# Matching a set effective electron mass among crystals of space group P3m1 that contain oxygen

Using PBE in CP2K, candidates from 15 crystals of space group P3m1 that contain oxygen are calculated in turn to find an effective electron mass of 0.746 mₑ, within 0.040 mₑ. Before these runs, all structures were relaxed using PBEsol. Band gap of each candidate, from earlier calculations:

```
candidate,band gap (eV)
Mg3ZnO4,2.1
LaY3O6,4.1
HfSi2SnO8,3.0
MgZn4O5,1.0
LaLu3O6,4.0
ZrSi3O8,4.7
SiGeSn2O8,1.7
LaYO3,4.1
CaZnCd2O4,0.5
LaAl3O6,2.4
ScBi3O6,1.5
Si2SnCO8,2.7
YScO3,3.7
HfSi3O8,4.7
Hf2SiGeO8,3.7
```

For crystals of space group P3m1 that contain oxygen, earlier calculations found a larger effective electron mass mostly where the band gap is larger. The next candidate is picked on that basis.

1. YScO3 is calculated first and gives 0.961 mₑ.
2. Since the value is too high, HfSi2SnO8 is tried next for its smaller band gap of 3.0 eV. It gives 1.012 mₑ.
3. For HfSi2SnO8 the value moved away from the target, against the rule of thumb. The band gap alone does not decide, and the search continues. Since the value is too high, Mg3ZnO4 is tried next for its smaller band gap of 2.1 eV. It gives 0.295 mₑ.
4. Following a straight line through the last two results, a band gap of about 2.7 eV should fit. Si2SnCO8, with 2.7 eV, is the nearest remaining and gives 0.760 mₑ.

The search ends here, with this crystal as the answer.